This part of the report searches for the strain along [100] under uniaxial stress that gives YAl2Ga4InN8 (Pm) a minimum direct gap of 1.39 eV, within 0.01 eV, based on calculations with PBEsol in Quantum ESPRESSO. Only the settings -2.4, -1.2, 0, +1.2 and +2.4 % were available for the runs.

The first run, at 0 %, gives 1.46 eV. As the value so far is too high and one run gives no direction, a second calculation at -1.2 % was carried out, with the result 1.49 eV. The last two runs give a straight line that meets the target at roughly +2.8 %, and the run at the closest available setting, +2.4 %, gives 1.39 eV. This value is sufficiently close to the target, and so no further runs were needed.

The table below lists all of the runs described above, in the order in which they were carried out.

```
strain (%),minimum direct gap (eV)
0,1.46
-1.2,1.49
2.4,1.39
```